Among 8 crystals of the CsCl type that contain nitrogen, we look for one with a volume per atom of 6.25 Å³, to within 0.09 Å³. Each candidate is calculated in turn, with PBE in VASP 6.6.1.

Here are the candidates with their known mean atomic mass:

\begin{tabular}{lr}
\hline
candidate & mean atomic mass (u) \\
\hline
AlN & 20.49 \\
BN & 12.41 \\
GdN & 85.63 \\
HfN & 96.25 \\
TaN & 97.48 \\
GeN & 43.32 \\
GaN & 41.87 \\
SiN & 21.05 \\
\hline
\end{tabular}

For crystals of the CsCl type that contain nitrogen, earlier results suggest a simple rule: a higher mean atomic mass mostly means a larger volume per atom. We follow it here.

First up is SiN, with a volume per atom of 8.92 Å³.

Since the result is above the target, we pick BN, with a lower mean atomic mass of 12.41 u. Result: 6.25 Å³.

That is within the tolerance, so the search is over.